### A crystal with a chosen transverse speed of sound among crystals of space group P4/mmm that contain nitrogen

We look for a crystal among 12 crystals of space group P4/mmm that contain nitrogen with a transverse speed of sound of 4.266 km/s. A result within 0.070 km/s counts. Each candidate is calculated on its own with r2SCAN in the unnamed code. The table below lists the mean nearest-neighbour distance of each candidate. These values come from earlier calculations.

| candidate | mean nearest-neighbour distance (Å) |
|---|---|
| ScInN2 | 2.285 |
| ZrHfN2 | 2.277 |
| Gd4BiSbN4 | 2.542 |
| Y2Sc5InN8 | 2.287 |
| Zr3HfN4 | 2.268 |
| Sc3GaN4 | 2.167 |
| Y2Sc5GaN8 | 2.221 |
| ScAl2InN4 | 2.146 |
| TiInN2 | 2.214 |
| Y2Sc5AlN8 | 2.199 |
| YGaN2 | 2.312 |
| Li5TiAs2N | 2.205 |

For crystals of space group P4/mmm that contain nitrogen, earlier results show that the mean nearest-neighbour distance and the transverse speed of sound mostly move in opposite ways. So a larger mean nearest-neighbour distance points to a lower transverse speed of sound. I chose candidates with this in mind.

We start with ScAl2InN4. The result is 5.432 km/s. The result is above the target. The next candidate should have a larger mean nearest-neighbour distance. We choose Zr3HfN4, at 2.268 Å. It gives 4.261 km/s. The value is close enough to 4.266 km/s. This crystal is the answer.